The aim here is a volume per atom of 13.469 Å³ for CoAg (WC type), to within 0.020 Å³, by adjusting the biaxial strain in the (11-20) plane. Each trial is a calculation with PBEsol in VASP 6.6.1. Only the following settings can be computed: -3, -2, -1 and 0 %.

Starting at 0 %, the calculation returns 13.754 Å³.

It is known that stretching a crystal usually gives it more volume. Because the result obtained so far is too high, the next run uses −1 %, and it yields 13.605 Å³.

A linear estimate from the last two runs puts the target near −1.9 %. The nearest setting we can use is −2 %, and it yields 13.481 Å³.

That result lies within the tolerance, and the search ends here, after three runs.